Aim: find the biaxial strain in the (001) plane at which BaSrAl7Ge (P4mm) has a density of 3.52 g/cm³, within 0.01 g/cm³. Method: PBE, run in GPAW 26.7.0. Calculations are limited to 0, +1, +2 and +3 %.

The search begins at +1 %, which gives 3.47 g/cm³. So far the result is too low. It is known that stretching a crystal usually lowers its density. The search therefore moves to 0 %, which gives 3.51 g/cm³. That is within the tolerance, so the search ends here.